The task is to find, among 9 crystals with the antifluorite structure, one with a density of 6.6 g/cm³ to within 0.3 g/cm³. I run MACE-MPA-0 in MACE for one candidate after another. For every candidate, the mean atomic mass is known in advance and given below.

\begin{tabular}{lr}
\hline
candidate & mean atomic mass (u) \\
\hline
Mg2Pt & 81.2 \\
Al2Co & 37.6 \\
Rb2O & 62.3 \\
Zn2Pt & 108.6 \\
V2Ni & 53.5 \\
Na2O & 20.7 \\
Hf2Ni & 138.6 \\
K2O & 31.4 \\
Li2O & 10.0 \\
\hline
\end{tabular}

The choice follows what earlier results show for crystals with the antifluorite structure, namely that the density tends to rise with the mean atomic mass. The search begins with Hf2Ni. Its density is 11.6 g/cm³. The result is above the target. Next is Mg2Pt, with a lower mean atomic mass of 81.2 u, which gives 6.6 g/cm³. This is the crystal I was looking for, so the search ends here.